## Worked example: searching crystals that contain iron for a target transverse speed of sound

Here is a search problem. Which of these 12 crystals that contain iron has a transverse speed of sound of 1.966 km/s to within 0.040 km/s? We answer it with LAMMPS at the EAM level, one candidate after another.

Earlier calculations give the volume per atom for each candidate, as listed here.

| candidate | volume per atom (Å³) |
|---|---|
| FeCo2Pd3 (Pmm2) | 13.2 |
| Fe2NiPt5 (I4/mmm) | 13.4 |
| Fe3Pd4Pt (P4/mmm) | 13.6 |
| Fe3Ni2Pt (Cmmm) | 11.5 |
| FeCoNi2 (R-3m) | 11.1 |
| Fe7W (Im-3m) | 12.1 |
| Fe2Co3Pt (P-3m1) | 11.4 |
| Fe9Ni (P-6m2) | 11.8 |
| FeNi7 (Fm-3m) | 11.0 |
| Fe2Ni5 (R-3m) | 10.9 |
| Fe2Ni3Au3 (P-4m2) | 13.4 |
| Fe2Co5Cu3 (P3m1) | 11.4 |

For crystals that contain iron, earlier results show the volume per atom and the transverse speed of sound mostly moving in opposite directions, so a larger volume per atom suggests a lower transverse speed of sound. That guides our choice.

We start with Fe7W, which gives 3.072 km/s.

Since the result exceeds the target, the next candidate has a larger volume per atom. This is Fe2NiPt5 (13.4 Å³), which gives 1.955 km/s.

So this crystal is the one we were looking for.